## Tuning the volume per atom of ScAlCu2O4 (C2/m) by biaxial strain in the (001) plane

At what biaxial strain in the (001) plane would the volume per atom of ScAlCu2O4 (C2/m) reach 11.429 Å³, within 0.010 Å³? Calculations with PBEsol in SIESTA were used to find out. Only a fixed set of settings was available for the simulations: 0, +0.5, +1 and +1.5 %.

The search began at 0 %, which gave 11.277 Å³.

With the current value too low, the search drew on a basic fact: stretching a crystal usually gives it more volume. Following it, the next run was made at +1 % and gave 11.403 Å³.

The change was in the right direction but too small, so +1.5 % was tried next and gave 11.466 Å³.

In the end the target of 11.429 Å³ was bracketed but not met. The results for the neighbouring settings +1 % and +1.5 % both fell outside the tolerance, with +1 % nearer at 11.403 Å³. Joining them with a straight line gave an estimate of about +1.21 % for the point where the target would be reached.

All of these runs are collected in the following table, in the order they were carried out.

| strain (%) | volume per atom (Å³) |
|---|---|
| 0 | 11.277 |
| 1 | 11.403 |
| 1.5 | 11.466 |